This section asks one question. What pressure gives Al3Pt2 (P-3m1) a volume per atom of 15.149 Å³, within 0.070 Å³? Runs with WC in SIESTA 5.4.2 settle it. The available settings are 0, 5, 10 and 15 GPa. No others can be used.

The search begins at 0 GPa, with a result of 16.174 Å³. The current result is too high. Because pressure lowers the volume per atom, the search turned to 10 GPa, which gave 15.298 Å³. The last step went the right way but not far enough. So the next run is at 15 GPa, further on. It gives 14.938 Å³. The search ends without a match. The settings 10 GPa and 15 GPa are neighbours, and the target of 15.149 Å³ lies between their results. Neither result is within the tolerance. The closest is 10 GPa, with 15.298 Å³. A straight line between the two results reaches the target at about 12.1 GPa.

The table shows the full set of runs in their original order.

| pressure (GPa) | volume per atom (Å³) |
|---|---|
| 0 | 16.174 |
| 10 | 15.298 |
| 15 | 14.938 |